Question: at which biaxial strain in the (001) plane does the mean nearest-neighbour distance of ZrHfGe2O8 (I-4) reach 1.8568 Å, within 0.0010 Å? Answered by calculations with MACE-MPA-0+D3(BJ) in MACE. The admissible settings are -0.8, 0, +0.8 and +1.6 %, and no others.

The first run is at 0 % and gives 1.8487 Å. Result so far: too low. Known relation: stretching a crystal usually moves its atoms apart. Next setting accordingly: +1.6 %. Value: 1.8644 Å. Estimate (straight line, last two runs): +0.83 %. Available setting closest to it: +0.8 %, with 1.8565 Å. This is close enough to the target, and the search ends here after three runs.